The aim here is to find the biaxial strain in the (001) plane at which Sn (diamond) attains an in-plane stress of -0.28 GPa, to within 0.06 GPa. The answer comes from calculations with PBEsol, run in VASP 6.6.1. Within this study, a crystal can be computed at -1, -0.5, +0.5 and +1 % only.

An initial run is made at +0.5 %, and it gives 0.28 GPa. It is well established that more stretching needs more tensile stress. As the current result was too high, the setting -0.5 % was the sensible next choice, and it returned -0.30 GPa. This meets the target within the tolerance, and two runs were needed in all.